Finding the biaxial strain in the (001) plane at which AlGaCu2Te4 (I-4) reaches a target volume per atom

Sought: the biaxial strain in the (001) plane that brings the volume per atom of AlGaCu2Te4 (I-4) to 26.95 Å³, within 0.02 Å³. Each run uses PBEsol in GPAW. Runs are restricted to -0.5, 0, +0.5 and +1 %, and the search is confined to these settings.

First, 0 %: the run gives 26.84 Å³. It is known that stretching a crystal usually gives it more volume. Because the current value is too low, the next run used +1 % and obtained 27.05 Å³. The last two runs, joined by a straight line, point to about +0.52 %. At +0.5 %, the nearest available setting, the result is 26.95 Å³. Since the result is within the tolerance, the search ends.